For CaSb2O6 (P-31m), we look for the biaxial strain in the (10-10) plane that brings the minimum direct gap to 3.09 eV, allowing a deviation of 0.01 eV, and we do so by running PBEsol calculations in Quantum ESPRESSO. We should keep in mind that runs are possible only at 0, +0.8, +1.6 and +2.4 %.

Our first run is made at 0 % and returns 3.11 eV.

The first run was made at one end of the range of settings, and its value came out too high. Only settings on one side of it are left to try, so we turn next to +1.6 %, which gives 3.06 eV.

If we draw a straight line through the last two results, it meets the target at roughly +0.64 %. We therefore run at +0.8 %, the closest setting available, and obtain 3.09 eV.

This meets the target of 3.09 eV within the tolerance, which brings the search to an end.